Goal: a density of 7.530 g/cm³ for InAgO2 (R-3m), within 0.050 g/cm³, by tuning the pressure. Calculations: PBEsol in VASP. I can only run the calculations at 0, 5, 10 and 20 GPa.

Run 1 at 0 GPa: 7.213 g/cm³.
The current value is too low, and pressure raises the density. That points me to 10 GPa, which came out at 7.756 g/cm³.
By a straight line through the last two results, the target lies at about 5.8 GPa. I ran the nearest setting, 5 GPa, and got 7.500 g/cm³.
This is within tolerance, so the search ends after three runs.